To determine at which biaxial strain in the (001) plane the static permittivity of CsCl (CsCl type) comes to 11.3 (within 0.1), we performed a series of PBE calculations with Quantum ESPRESSO 7.5. Runs can be carried out only at 0, +0.5, +1 and +1.5 %, with no intermediate settings.

A first calculation at +0.5 % gives a value of 10.5. As the value falls short of the target and one run alone gives no indication of direction, we tried +1 % next and obtained 11.0. The linear estimate based on the last two runs is about +1.30 %, and the closest setting that can be used, +1.5 %, gives 11.5. Neither +1 % nor +1.5 %, which are adjacent among the available settings, brings the result within the tolerance, even though the target of 11.3 lies between their results. The closest is +1.5 %, with 11.5. On a straight line between the two results, the target would be reached at about +1.30 %.